We ask what biaxial strain in the (0001) plane brings the volume per atom of Bi2Sb2Te3Se3 (R3m) to 29.5 Å³, allowing a deviation of 0.1 Å³. The answer is sought through calculations with PBE+D3(BJ) in VASP. Runs are possible at no settings other than -1, 0, +1 and +2 %, so the question can be answered only to within the spacing of this set.

The first run, at 0 %, gives 29.8 Å³. It is known that stretching a crystal usually gives it more volume. With the current value too high, this fixes the side on which the search must continue, and the run with −1 % returned 29.5 Å³. The value is within the tolerance, so the search stops at this point.